## Share of Al replaced by In as a means of setting the lattice parameter a of AlN (zinc blende)

The aim is to identify the share of Al replaced by In for which AlN (zinc blende) exhibits a lattice parameter a of 4.34 Å within 0.03 Å. The calculations employ r2SCAN+D4 as implemented in the unnamed plane-wave code. Runs could be performed exclusively at 0, 25, 50, 75 and 100 %, and no intermediate settings were considered.

An initial calculation at 75 % yields 4.82 Å.

The value lies above the target. To establish the direction of change, a second run at 25 % is made, giving 4.51 Å.

The direction was right but the step too small. A run at 0 %, further along, gives 4.36 Å.

This value lies within the tolerance, and the search therefore ends after three runs.